We have 10 point defects in crystals that contain aluminium. We look for one with a maximum gap near the Fermi level of 1.482 eV, within 0.070 eV. Each candidate is calculated separately with r2SCAN, using the unnamed plane-wave code. Earlier calculations give the distance to the site's neighbours of each candidate. They are listed below.

```
candidate	crystal structure	defect	mean distance to neighbours (Å)
TaAlO4	Pbcn	Nb-doped, cell of 48 atoms	2.01
ScAlGaInO6	R3	Pb-doped, cell of 40 atoms	2.32
Al2InN3	Cm	S-doped, cell of 36 atoms	2.30
AlGa2In3P6	Cm	N-doped, cell of 36 atoms	2.17
Sr2NbAlO6	Fm-3m	Pb-doped, cell of 40 atoms	2.18
Al2Ga3InN6	Cm	11.1% Ge	1.90
AlGa2Sb3	C222_1	25% Mg	2.77
AlCu2BS4	I-4	Sn-doped, cell of 32 atoms	2.55
Al4GaInN6	Cm	O-doped, cell of 48 atoms	2.01
Al3Ga2As5	R3m	Ge-doped, cell of 30 atoms	2.51
```

To choose, we look at earlier results for point defects in crystals that contain aluminium. There, a smaller maximum gap near the Fermi level mostly goes with a larger distance to the site's neighbours.

For Nb-doped TaAlO4, the first candidate, we get 3.637 eV. Too high. We move to a larger distance to the site's neighbours and choose Sn-doped AlCu2BS4 (2.55 Å). This gives 0.853 eV. The last two results define a straight line. On it, the target falls at a distance to the site's neighbours of about 2.43 Å. Ge-doped Al3Ga2As5 comes closest, with 2.51 Å, and gives 0.864 eV. The result lies below the target. So we turn to Pb-doped ScAlGaInO6, which has a smaller distance to the site's neighbours of 2.32 Å. Its value is 1.511 eV. So this is the crystal we wanted. The search took four runs.